This search goes through 8 crystals of three elements looking for an effective electron mass of 0.20 mₑ (tolerance 0.01 mₑ). Each candidate is calculated on its own, using SCAN in GPAW. The structures used here were relaxed with r2SCAN+D3(BJ) first. Below is the minimum direct gap per candidate, as found in earlier calculations.

```
candidate       minimum direct gap (eV)
In2SeS (Cm)                        1.70
Ge2CO2 (I-4m2)                     1.90
GaTeCl (Pnnm)                      2.57
Ga2TeS (R3m)                       0.94
MgH2O2 (P-3m1)                     5.37
Al2SeS (Cm)                        2.70
GaInS2 (R3m)                       1.37
Hf3Se5S (R3)                       1.54
```

Earlier results for crystals of three elements show that those with a larger minimum direct gap mostly have a larger effective electron mass, which helps pick the next candidate.

Starting with In2SeS: 0.28 mₑ. Too high, so we chose Ga2TeS, with a smaller minimum direct gap of 0.94 eV. It gives 0.20 mₑ. That matches 0.20 mₑ within the tolerance, so this is our crystal.